**Maximum gap near the Fermi level among point defects in crystals that contain zirconium**

The candidates are 13 point defects in crystals that contain zirconium. The goal is a maximum gap near the Fermi level of 1.05 eV, within 0.20 eV. We calculate the maximum gap near the Fermi level of one candidate after another, with PBE in GPAW 26.7.0.

The distance to the site's neighbours of every candidate is known from earlier calculations. Here they are.

| candidate | crystal structure | defect | mean distance to neighbours (Å) |
|---|---|---|---|
| ZrSiC2 | P6_3mc | La-doped, cell of 32 atoms | 2.3633 |
| ZrHfS4 | – | 25% Ta, sheet | 2.4807 |
| Zr2Fe2AsI | R3m | S-doped, cell of 24 atoms | 2.7596 |
| Zr2SiGeO8 | I-4 | Ta-doped, cell of 24 atoms | 2.1799 |
| ZrTiO4 | I-4m2 | Si-doped, cell of 30 atoms | 1.8454 |
| ZrO2 | Ccce | 25% Y, +1.5% biaxial strain in the (110) plane | 2.2576 |
| ZrTiGe2O8 | Immm | Al-doped, cell of 36 atoms | 1.9594 |
| Ba2ZrSnO6 | P4/mmm | In-doped, cell of 40 atoms | 2.1715 |
| MgZrN2 | R-3m | In-doped, cell of 28 atoms | 2.3207 |
| ZrSnS4 | – | 16.7% Ga, sheet | 2.6104 |
| BaZr2PbO6 | Pmm2 | 8.33% Cl | 2.5489 |
| BaZrO3 | cubic perovskite | 16.7% N | 2.1928 |
| ZrHfSi2O8 | I-4m2 | 25% Al | 1.7628 |

Earlier results for point defects in crystals that contain zirconium help here. In these, the maximum gap near the Fermi level is mostly smaller when the distance to the site's neighbours is larger.

First candidate: S-doped Zr2Fe2AsI. Result: 0.28 eV. This is too low, so we need a smaller distance to the site's neighbours. ZrSnS4 with 16.7% Ga has 2.6104 Å. Its result is 0.45 eV. A straight line through the last two results puts the target at a distance to the site's neighbours of about 2.0838 Å. Of those left, In-doped Ba2ZrSnO6 comes nearest, with 2.1715 Å. It gives 2.47 eV. The last two results give a straight line. The target lies at a distance to the site's neighbours of about 2.4800 Å. Of the candidates left, ZrHfS4 with 25% Ta is closest (2.4807 Å). It gives 0.91 eV. The result meets 1.05 eV. This is the crystal we sought, found after four runs.